## Selecting from crystals that contain platinum by mean nearest-neighbour distance

Among 12 crystals that contain platinum, the aim is a mean nearest-neighbour distance of 2.3736 Å within 0.0200 Å. Candidates are calculated one after another with r2SCAN in VASP 6.6.1. Below, each candidate appears with its known mean atomic mass.

```
candidate,mean atomic mass (u)
PdPtTe2S2 (P2/m),103.5
Ni2Pd3PtSi3 (Amm2),79.6
PdPt3 (Cu3Au type),172.9
NiPt2Rh (P3m1),137.9
Pt2Mo (Immm),162.0
Cs2PtI3F3 (Fmm2),99.8
CrPtO2 (C2/m),69.8
LuPtBi (half-Heusler),193.0
ZrPtP2Cl2 (P2/m),69.9
Rb2PtCl6 (Fm-3m),64.3
TiPt7Si8 (Pm),102.4
AgAu2Pt3 (C2),181.2
```

For crystals that contain platinum, earlier results point to a trend: a higher mean atomic mass mostly comes with a larger mean nearest-neighbour distance. The choice of candidates follows it.

First comes PdPtTe2S2, whose mean nearest-neighbour distance comes out as 2.4881 Å.

For Ni2Pd3PtSi3, chosen for its lower mean atomic mass of 79.6 u after a result that was too high, the calculation gives 2.3934 Å.

With this crystal found, the search is complete after two runs.